# The band gap of Ta3NbO10 (P1) as a function of strain along [100] under uniaxial stress

The question for Ta3NbO10 (P1) is which strain along [100] under uniaxial stress puts its band gap at 3.422 eV, allowing 0.008 eV either way. We find out with r2SCAN calculations in VASP. Calculations were possible only at -3, -1.5, 0, +1.5 and +3 %.

At 0 %, the first calculation gives 3.398 eV. The result falls short of the target, and one run gives no direction, so the next run is at -1.5 %. It gives 3.352 eV. The step went in the wrong direction. We turn around and run at +1.5 %, which gives 3.438 eV. The results for 0 % and +1.5 %, two neighbouring settings, bracket the target of 3.422 eV, but each lies outside the tolerance. The nearest is the one for +1.5 %, which gives 3.438 eV. A straight line between the two results crosses the target at about +0.9 %.